Which of 12 crystals that contain sodium has a band gap of 2.8 eV, within 0.2 eV? This is answered by calculating the band gap of one candidate at a time, with r2SCAN+rVV10 in VASP 6.6.1. The calculations use structures that had first been relaxed with PBE.

Each candidate's mean atomic mass was available from the start and is listed below.

```
candidate   structure  mean atomic mass (u)
NaMn2InSe4      I-42m                    70
NaLaBiI        P4/mmm                   124
Na2TaNbO6      P4/mmm                    42
Na4P3Br3         Imm2                    42
NaCaLaCl6        P312                    46
NaMn2InTe4      I-42m                    95
NaCaLaBr6        P312                    76
KNa2SbBr6        P4/m                    69
NaLiTaNbO6         C2                    40
NaMn2InS4       I-42m                    47
NaGaSi2O6        C2/c                    24
NaLuTi2O6        Amm2                    39
```

Within crystals that contain sodium, previous results show an opposite trend between the two properties: as the mean atomic mass increases, the band gap mostly decreases. The next candidate is chosen with this in mind.

1. The search begins with Na2TaNbO6, which gives 2.0 eV.
2. To bring the result up, the search picks a crystal with a lower mean atomic mass: NaGaSi2O6 (24 u). It gives 4.9 eV.
3. By a linear estimate from the last two results, the target corresponds to a mean atomic mass near 37 u. The closest remaining candidate is NaLuTi2O6 (39 u), which yields 2.9 eV.

It matches the target of 2.8 eV, so the search ends here.